Matching a target effective hole mass within sheets that contain hafnium

I look for an effective hole mass of 0.404 mₑ, within 0.007 mₑ, among 9 sheets that contain hafnium. Each candidate is calculated separately with GLLB-SC in GPAW. Structural relaxation was done separately, with PBE+D3(BJ).

I start from the band gaps calculated earlier for each candidate.

```
candidate          form  band gap (eV)
ZrHfS4     single layer            2.2
Hf3SeS5        2 layers            1.8
ZrHf3S8    single layer            2.3
HfS2       single layer            2.3
HfNCl          2 layers            3.8
HfS3           2 layers            2.0
ZrHfSe4        2 layers            1.0
HfSnSe4    single layer            1.3
HfSe2          3 layers            1.1
```

Earlier results for sheets that contain hafnium show that those with a larger band gap mostly have a larger effective hole mass. I use this to choose candidates.

I start with Hf3SeS5. Its effective hole mass comes out at 0.278 mₑ.

That is below the target. Next is ZrHf3S8, with a larger band gap of 2.3 eV. Result: 0.301 mₑ.

Too low a result was obtained, and the next candidate, HfNCl, was picked for its larger band gap of 3.8 eV. Its result is 0.407 mₑ.

That matches 0.404 mₑ, so the search ends here.